It was to be found at which biaxial strain in the (0001) plane the band gap of Cd2PI (R3m) comes to 0.962 eV, within 0.005 eV. For this, calculations were run with mBJ in VASP. Before these calculations, the structures were relaxed with PBEsol. Calculations are restricted to the settings -1.5, -0.75, 0, +0.75 and +1.5 %, and no others can be run.

The search was started at 0 %, where 0.936 eV was obtained. Too low a value was obtained, and one run does not show which way to go. A second run at -1.5 % gave 0.880 eV. A linear estimate from the last two runs puts the target at about +0.70 %, so the nearest setting available, +0.75 %, was used next. It gave 0.961 eV. This lies within the tolerance, and the search was stopped after three runs.